## Pressure needed for a given density in TaVN2 (P3m1)

The aim is to find the pressure at which TaVN2 (P3m1) has a density of 9.24 g/cm³, within 0.01 g/cm³. Method: CHGNet 0.3.0 in the chgnet package. The available settings are 0, 1.5, 3 and 4.5 GPa, and no others can be run.

The search starts at 0 GPa, with a result of 8.97 g/cm³. 3 GPa comes next, because pressure raises the density and the value so far is too low. It gives 9.15 g/cm³.

A straight line through the two latest runs points to about 4.5 GPa. The run at 4.5 GPa, closest to it, gives 9.24 g/cm³. This meets the target of 9.24 g/cm³ within the tolerance, and the search ends after three runs.